# Finding the share of Ir replaced by Ag that gives ScIr (CsCl type) the shear modulus we want

Our task is to find the share of Ir replaced by Ag at which ScIr (CsCl type) has a shear modulus of 62.83 GPa, within 2.00 GPa. We shall do this by running PET-OMAD-S calculations in UPET. Runs are possible at 0, 33.3, 66.7 and 100 %, and at no other settings in between or beyond these.

We begin at 66.7 %, which gives 42.56 GPa. Too low, then. One run alone does not show the direction, so we also run at 0 %, which gives 64.04 GPa. This lies within the tolerance, so the search is finished after two runs.